**Crystals of three elements screened for a prescribed effective electron mass**

This section describes a search among 14 crystals of three elements for an effective electron mass of 1.31 mₑ, with a tolerance of 0.08 mₑ. Calculations are performed with MS2 in VASP, one candidate at a time. These calculations were performed on structures that had already been relaxed at the PBEsol level.

The following table lists the band gap of every candidate, as known from earlier calculations.

```json
[
  {"candidate": "Hf2SiN4 (Cc)", "band gap (eV)": 2.441},
  {"candidate": "TiSiC2 (P6_3mc)", "band gap (eV)": 1.312},
  {"candidate": "La2Ti2O7 (Fd-3m)", "band gap (eV)": 3.335},
  {"candidate": "LaY2N3 (P-3m1)", "band gap (eV)": 0.320},
  {"candidate": "Hf3GeO8 (C2/m)", "band gap (eV)": 2.685},
  {"candidate": "SnSiO4 (C2)", "band gap (eV)": 3.364},
  {"candidate": "MoTe2O9 (Cmmm)", "band gap (eV)": 0.575},
  {"candidate": "Si3CO8 (C2)", "band gap (eV)": 6.380},
  {"candidate": "CaFe2O4 (I4_1/amd)", "band gap (eV)": 1.188},
  {"candidate": "Hf3TiO8 (P-43m)", "band gap (eV)": 3.839},
  {"candidate": "Pb2SeS (Fd-3m)", "band gap (eV)": 0.341},
  {"candidate": "NaAgTe (P4/nmm)", "band gap (eV)": 0.728},
  {"candidate": "HfSi3C4 (P-4m2)", "band gap (eV)": 0.869},
  {"candidate": "YAlN2 (I4_1/amd)", "band gap (eV)": 1.350}
]
```

In earlier results for crystals of three elements, the effective electron mass is mostly larger when the band gap is larger. The selection of candidates is based on this.

The calculation of TiSiC2 is carried out first and gives 0.72 mₑ. The last result falls short of the target. A candidate with a larger band gap is therefore calculated: Hf2SiN4 (2.441 eV), which yields 1.28 mₑ. The search ends here, since this crystal reaches the target of 1.31 mₑ within the tolerance after two runs.